**Finding the pressure that gives BiSbO4 (P-4m2) the wanted density**

The question addressed here is at which pressure the density of BiSbO4 (P-4m2) reaches 8.26 g/cm³, within 0.03 g/cm³, and calculations with CP2K 2026.2 at the PBE level are used to answer it. It should be kept in mind that the available settings are limited to 0, 4, 8 and 12 GPa.

The search begins at 0 GPa, where the result is 7.99 g/cm³.

The result so far was too low, and since pressure raises the density, the next run used 4 GPa, which gave 8.26 g/cm³. As this result falls within the tolerance around the target of 8.26 g/cm³, the search stopped at this point.